Using EAM in LAMMPS, we calculate the longitudinal speed of sound of 11 crystals of the CsCl type one by one until one comes within 0.070 km/s of 5.797 km/s.

The table below gives the mean atomic mass of each candidate, which is known beforehand.

```
candidate  mean atomic mass (u)
TaW                      182.39
ZrCu                      77.39
FeCo                      57.39
TaMo                     138.45
AlNi                      42.84
TaFe                     118.40
AlCo                      42.96
AgMo                     101.91
TiNi                      53.28
TiMo                      71.91
WMo                      139.90
```

Among crystals of the CsCl type, a higher mean atomic mass has mostly gone together with a lower longitudinal speed of sound in earlier results, which helps guide the choice here.

The first candidate, ZrCu, gives 4.547 km/s.

That is too low. The next candidate, AlCo, has a lower mean atomic mass (42.96 u) and gives 6.772 km/s.

A straight line through the last two results puts the target at a mean atomic mass of about 58.05 u. Of the candidates left, FeCo comes nearest (57.39 u), and it gives 5.771 km/s.

This crystal meets the target of 5.797 km/s within the tolerance, and the search ends.